The density of ZnS (zinc blende) should come to 4.94 g/cm³, within 0.08 g/cm³. Calculations in VASP with PBEsol show at which share of S replaced by O this happens. Runs are possible only at 0, 25, 50, 75 and 100 %.

We start at 100 % and get 5.70 g/cm³. The first run uses the setting at one end of the range and gives a value that is too high. Only settings on one side remain, so 75 % comes next. It gives 5.28 g/cm³.

A linear estimate places the target at about 55 %. Since 50 % is the nearest available setting, the next run uses it and gives 4.89 g/cm³. This lies within the tolerance, so the search ends after three runs.

This table collects the runs described above and keeps their original order.

| share replaced (%) | density (g/cm³) |
|---|---|
| 100 | 5.70 |
| 75 | 5.28 |
| 50 | 4.89 |